Here we search for the biaxial strain in the (001) plane at which the band gap of AlGa3AsP3 (Cm) equals 1.068 eV to within 0.020 eV, using PBE in VASP. Calculations are only available at the following settings: 0, +1, +2 and +3 %.

We start at 0 %, which gives 1.302 eV.

A first run at the outermost setting gave a value that was too high. The only way to go from there is toward the other end, so we tried +1 % next and got 1.212 eV.

The linear estimate from the last two runs is about +2.6 %. The nearest setting we can use is +3 %, and it gives 0.926 eV.

Drawing a straight line through the last two results puts the target at about +2.0 %. We run at +2 %, the closest setting available, and get 1.074 eV.

This meets the target of 1.068 eV within the tolerance, so no further runs are needed.